Our target is a maximum gap near the Fermi level of 0.72 eV, within 0.10 eV, among 8 tin-doped crystals that contain nitrogen. Candidates are calculated one at a time with PBEsol in the unnamed plane-wave code. Earlier calculations give the change in volume per atom for every candidate, as summarised in the following table.

```
candidate  crystal structure                      defect  change in volume (%)
SiN2                    Pa-3  Sn-doped, cell of 48 atoms                  2.92
Sc2InN3                P-3m1  Sn-doped, cell of 48 atoms                 −0.21
CuPN2                  I-42d  Sn-doped, cell of 40 atoms                  3.63
Li2PNO2               Cmc2_1  Sn-doped, cell of 36 atoms                  5.61
Zn2PN3                Cmc2_1  Sn-doped, cell of 36 atoms                  3.96
AlAsN2O                   Cc  Sn-doped, cell of 30 atoms                  3.24
ZnGeN2                Pna2_1  Sn-doped, cell of 32 atoms                  2.20
Y2ScInN4                C2/m  Sn-doped, cell of 32 atoms                 −0.52
```

In earlier results for tin-doped crystals that contain nitrogen, candidates with a larger change in volume per atom mostly also had a larger maximum gap near the Fermi level, so we let the change in volume per atom steer the search.

First in line is Sn-doped CuPN2. Its maximum gap near the Fermi level is 1.57 eV. To bring the result down, we pick a crystal with a smaller change in volume per atom, namely Sn-doped ZnGeN2 (2.20 %), and obtain 1.53 eV. The value lies above the target, so we move to Sn-doped Sc2InN3, whose smaller change in volume per atom of −0.21 % should help. It gives 0.73 eV. This is close enough to 0.72 eV to satisfy the tolerance, and we take this crystal as the result.